Crystals that contain gallium screened for a target mean nearest-neighbour distance

Which of 14 crystals that contain gallium has a mean nearest-neighbour distance of 2.511 Å, within 0.020 Å? To answer this, the mean nearest-neighbour distance was calculated for one candidate at a time with PBEsol+D3 in SIESTA.

For each candidate, the known mean atomic mass is given in the following table.

```
candidate  structure  mean atomic mass (u)
GaBP2           P3m1                 35.62
MgGa2GeN4       Pmm2                 36.55
Ga4SbAsP2        R3m                 67.19
GaInN2          P3m1                 53.14
Ga3AlAs4       P-4m2                 66.98
GaAlAs2           Cm                 61.64
GaIn2P3        I-4m2                 65.38
GaInSbP         Ima2                 84.32
Al2Ga3As5        R3m                 63.77
GaInAsP           Cm                 72.61
CaGaSiH         P3m1                 34.72
Ga2AsP         P-4m2                 61.34
GaInSbP         Pmm2                 84.32
GaInP2          P3m1                 61.62
```

Since, for crystals that contain gallium, a higher mean atomic mass has mostly been found together with a larger mean nearest-neighbour distance, this trend served as a guide for the choice.

Calculation starts with GaBP2, which gives 2.081 Å. Below target. Next is Ga4SbAsP2, chosen for its higher mean atomic mass (67.19 u), with the result 2.406 Å. The linear estimate based on the last two results is a mean atomic mass of about 77.39 u. Of the candidates not yet calculated, GaInAsP (72.61 u) lies nearest and yields 2.440 Å. Since the value falls short, a candidate with a higher mean atomic mass comes next. That is GaInSbP (Ima2) (84.32 u), which gives 2.519 Å. The search thus ends with this crystal, which meets the target within the tolerance.